Using LDA in Quantum ESPRESSO, we search for the pressure that gives Zr (hcp) a mean nearest-neighbour distance of 3.113 Å, within a tolerance of 0.004 Å. Calculations can be done at 0, 2, 4 and 8 GPa and at no other settings.

Our first calculation is at 4 GPa, and it gives 3.096 Å.

So far the result is too low. We know that pressure usually brings the atoms closer together. That points us to 0 GPa, and this run gives 3.126 Å.

Drawing a straight line through the last two results, we expect the target at about 1.7 GPa. At 2 GPa, the nearest setting we can use, the result is 3.110 Å.

That meets the target, so we stop after three runs.